**Search over pressure for a set volume per atom of Ba (bcc)**

Search for the pressure that brings the volume per atom of Ba (bcc) to 54.23 Å³, within 1.00 Å³, using PBEsol calculations in Quantum ESPRESSO. Only 0, 1.5, 3, 4.5 and 6 GPa can be run, and nothing else is available.

The first calculation, at 6 GPa, comes out at 39.03 Å³. As the value is too low and pressure lowers the volume per atom, the search moves to 3 GPa. This gives 45.97 Å³. From a linear estimate the target lies at about -0.6 GPa. The run at 0 GPa, as near as is available, gives 58.05 Å³. A straight line through the last two runs reaches the target at about 0.9 GPa. Nearest available setting is 1.5 GPa, which gives 51.04 Å³. No setting meets the tolerance. 0 GPa and 1.5 GPa are neighbours and the target of 54.23 Å³ lies between their results, but neither is close enough. Closest is 1.5 GPa, at 51.04 Å³. A straight line between the two reaches the target at about 0.8 GPa.